For Ta2O5 (Pmmn), we search for the biaxial strain in the (001) plane at which the volume per atom equals 14.29 Å³ within 0.02 Å³. All runs use PBE in VASP. Only -1, -0.5, 0, +0.5 and +1 % are available as settings for the runs.

The search begins at 0 %, which gives 14.17 Å³. We know that stretching a crystal usually gives it more volume. With the current value too low, this points to +1 %, which yields 14.39 Å³.

The last two runs, joined by a straight line, reach the target near +0.55 %. The run at +0.5 %, the nearest setting, returns 14.28 Å³. That is close enough to the target 14.29 Å³, and the search ends. It takes three runs in total.